**Search for a target band gap among crystals that contain cadmium**

Among 12 crystals that contain cadmium, I want the one whose band gap comes to 1.47 eV within 0.10 eV. The band gap is calculated with HSE03 in the unnamed code, candidate by candidate. The structures were relaxed beforehand with r2SCAN, not with the method used here. The mean atomic mass is already known for every candidate:

| candidate | mean atomic mass (u) |
|---|---|
| Cd2Pb2Te3Se (Pmmm) | 137.62 |
| Al2Cd3SnO8 (Cm) | 45.56 |
| Zn2Cd2HgS5 (R3m) | 71.65 |
| ZnCdC2N4 (R-3m) | 32.23 |
| Cd2Sn2AsP3 (Fmm2) | 78.76 |
| Mg4Cd3O7 (C2/m) | 39.03 |
| MgCd2Se3 (Cmc2_1) | 81.01 |
| Mg2ZnCdO4 (P4/mmm) | 36.30 |
| Mg2ZnCdO4 (Pmm2) | 36.30 |
| ZnCdC2N4 (P-3m1) | 32.23 |
| SrCd2AsP (P4mm) | 83.67 |
| Cd2Sn2AsP3 (Cm) | 78.76 |

I go by a trend from earlier results for crystals that contain cadmium: the ones with a higher mean atomic mass mostly have a smaller band gap. I begin with Mg4Cd3O7 and get 2.24 eV. Too high, so next a crystal with a higher mean atomic mass: Al2Cd3SnO8, at 45.56 u. It gives 2.19 eV. That is above the target. I move to a higher mean atomic mass and take Zn2Cd2HgS5 (71.65 u), which gives 1.45 eV. This is the crystal I was looking for, and the search ends after three runs.